### Films that contain sulfur with a chosen electron affinity

Here we look for a crystal among 9 films that contain sulfur with an electron affinity of 3.053 eV, within 0.060 eV, calculating the electron affinity with PW91 in SIESTA 5.4.2 candidate by candidate. All calculations start from structures that had already been relaxed with PBEsol.

For each candidate, the band gap is known from earlier calculations:

| candidate | crystal structure | film | band gap (eV) |
|---|---|---|---|
| Pb5TeSeS3(11-20) | R3m | 8.6 Å | 1.178 |
| Pb5Se4S(110) | I4/mmm | 12.1 Å | 1.008 |
| K3SbS4(001) | I-43m | 15.3 Å | 2.185 |
| Mg3HgTe3S(11-20) | P3m1 | 8.9 Å | 2.023 |
| Cu2GeS3(010) | Cc | 16.7 Å | 0.540 |
| Mg4CdS5(100) | I-4m2 | 6.0 Å | 2.752 |
| Mg2Zn3Se2S3(11-20) | R3m | 3.9 Å | 3.304 |
| Sn2SeS3(110) | Imm2 | 10.5 Å | 0.648 |
| Pb3C3S2O7(010) | – | 8 Å, S at the surface | 2.176 |

In earlier results for films that contain sulfur, the ones with a larger band gap mostly had a smaller electron affinity. This serves as a guide for the search. First up is Pb5TeSeS3(11-20), with a result of 3.376 eV. Too high. Moving to a larger band gap, the next choice is Pb3C3S2O7(010) (2.176 eV), which yields 3.209 eV. A straight line through the last two results puts the target at a band gap of about 3.108 eV. Of the candidates left, Mg2Zn3Se2S3(11-20) comes nearest, at 3.304 eV, and gives 2.880 eV. A linear estimate based on the last two results gives a band gap of about 2.711 eV. Since Mg4CdS5(100) is nearest among those left, at 2.752 eV, it is calculated next and gives 3.020 eV. That matches 3.053 eV within the tolerance, so this crystal is the one sought, found after four runs.